The target is a mean nearest-neighbour distance of 2.614 Å for Na2Hf3Cl8 (R3m). A deviation of up to 0.001 Å is acceptable. We change the biaxial strain in the (11-20) plane and calculate with r2SCAN in VASP 6.6.1. Keep in mind that only a few settings are available. They are 0, +1.5, +3 and +4.5 %.

The first run is at +3 %. It gives 2.620 Å.

The current value is too high. Here the physics helps, since stretching a crystal usually moves its atoms apart. The next setting is therefore +1.5 %. It gives 2.614 Å. The result is close enough to the target of 2.614 Å. We can stop the search now.